Goal: the share of Ca replaced by Mg where CaF2 (fluorite)'s lattice parameter a comes to 5.0433 Å, within 0.0300 Å. Calculations are done with r2SCAN in VASP 6.6.1. The available settings are 0, 25, 50, 75 and 100 %, and no others.

At 100 %, the first run gives 4.9037 Å. The first value was too low, and it came from an end setting. Only one direction is open. The next run uses 75 % and gives 5.0560 Å. This meets the target 5.0433 Å. No further runs are needed.